# Finding the strain along [001] under uniaxial stress that gives InN (rock salt) a target uniaxial stress

The aim is to find the strain along [001] under uniaxial stress that brings the uniaxial stress of InN (rock salt) to 2.6 GPa, with a tolerance of 0.3 GPa. Runs were done with rSCAN in VASP 6.6.1. Calculations can be carried out at -1.6, -0.8, +0.8 and +1.6 % only.

The initial run was done at -1.6 % and yields -3.9 GPa.

The value so far is too low. Since more stretching needs more tensile stress, the next run uses +0.8 %, which gives 1.2 GPa.

The linear estimate based on the last two points is about +1.46 %. Since +1.6 % is the nearest setting that can be used, it was run next and yields 2.7 GPa.

This falls within the tolerance, so the search is complete after three runs.